# Which of the crystals of space group Fm-3m has the wanted maximum zone-centre phonon frequency without LO shift

We look among 13 crystals of space group Fm-3m for one with a maximum zone-centre phonon frequency without LO shift of 296 cm⁻¹, within 20 cm⁻¹. Each candidate is calculated separately with PET-OMat-S in UPET. From earlier calculations we have the following values of mean nearest-neighbour distance for the candidates.

| candidate | mean nearest-neighbour distance (Å) |
|---|---|
| Sr2FeSeO6 | 2.05 |
| Ba2LaNbO6 | 2.28 |
| Ba2YNbO6 | 2.25 |
| HfNiF6 | 2.00 |
| AlCu3 | 2.52 |
| Na2PtI6 | 2.98 |
| Li3Au | 2.72 |
| Ta3W | 2.84 |
| Ba2TaRuO6 | 2.20 |
| Hf2Ga6C | 2.35 |
| Ba2ScNbO6 | 2.23 |
| BaSrZr2O6 | 2.28 |
| La2ScAlSe6 | 2.68 |

What we know from crystals of space group Fm-3m is that a larger mean nearest-neighbour distance tends to come with a lower maximum zone-centre phonon frequency without LO shift. The choice of candidates follows from this.

We start with Sr2FeSeO6 and obtain 653 cm⁻¹.

That is too high, so the next candidate has a larger mean nearest-neighbour distance: AlCu3, with 2.52 Å. It gives 285 cm⁻¹.

With 285 cm⁻¹, AlCu3 is close enough to 296 cm⁻¹. The search took two runs.